The question is at which biaxial strain in the (110) plane the mean nearest-neighbour distance of GaP (zinc blende) reaches 2.3815 Å, within 0.0007 Å. Calculations with PBE in CP2K 2026.2 answer it. Calculations are available only at -0.5, 0, +0.5 and +1 %, so the answer must be chosen from these settings.

At 0 %, the starting point, the result is 2.3908 Å.

The value so far is too high. Since stretching a crystal usually moves its atoms apart, the next run uses −0.5 %, which gives 2.3814 Å. The target of 2.3815 Å is thereby reached within the tolerance, after two runs in total.